The question was at which biaxial strain in the (001) plane the volume per atom of Ti2TaMoSi4 (Pmm2) comes to 15.286 Å³, within 0.020 Å³. We answered it with PBE calculations in GPAW. No setting other than -1.5, -0.75, 0, +0.75 and +1.5 % is accessible to the calculations.

At 0 %, the first calculation gave 15.161 Å³. So far the result is too low. It is known that stretching a crystal usually gives it more volume. The search therefore moves to +0.75 %. There the value is 15.275 Å³. This meets the tolerance. In total, the search required two runs.